How the biaxial strain in the (001) plane must be set to reach the wanted mean nearest-neighbour distance in GeSnO4 (Cmmm)

Problem: at which biaxial strain in the (001) plane does the mean nearest-neighbour distance of GeSnO4 (Cmmm) reach 1.893 Å, to within 0.002 Å? This is answered by calculations with rigid-ion Morse in LAMMPS. The runs are restricted to -2, -1, 0, +1 and +2 %, and no other settings are available.

Starting at 0 %, the calculation gives 1.914 Å. At present the value is too high. It is known that stretching a crystal usually moves its atoms apart, so the search moves to -2 %. This gives 1.892 Å. The result agrees with the target of 1.893 Å within the tolerance, so no further runs are needed. Interpolation between the runs puts the exact value of 1.893 Å at about -1.91 %.